Matching a target minimum direct gap in ZrHfTi2O8 (I-4) by varying the biaxial strain in the (001) plane

The task is set for ZrHfTi2O8 (I-4). At which biaxial strain in the (001) plane does its minimum direct gap come to 3.383 eV, within 0.020 eV? Calculations with PBE in CP2K are used to answer this. Only the settings -2.4, -1.2, 0, +1.2 and +2.4 % are available for runs.

The starting point is 0 %. There, 3.212 eV is found. This is too low. From one run, the direction is not known. So a second run is made at -2.4 %. It gives 3.381 eV. The target of 3.383 eV is therefore reached within the tolerance. The search stops here.